Control of density in WS2 (R3m) by biaxial strain in the (10-10) plane

At which biaxial strain in the (10-10) plane does the density of WS2 (R3m) come to 7.785 g/cm³, within 0.030 g/cm³? This question is addressed by rev-vdW-DF2 calculations performed with VASP. Runs are available exclusively at -2, -1, 0, +1 and +2 %, and no intermediate settings were examined.

Starting at 0 %, we obtain 7.662 g/cm³.

The result to date is too low. It is established that stretching a crystal usually lowers its density, so the search continues with -1 %, for which a value of 7.795 g/cm³ is obtained.

Agreement with 7.785 g/cm³ is thus achieved within the tolerance, concluding the search after two runs.

Interpolating between the calculated points, the target of 7.785 g/cm³ itself would be attained at about -0.92 %.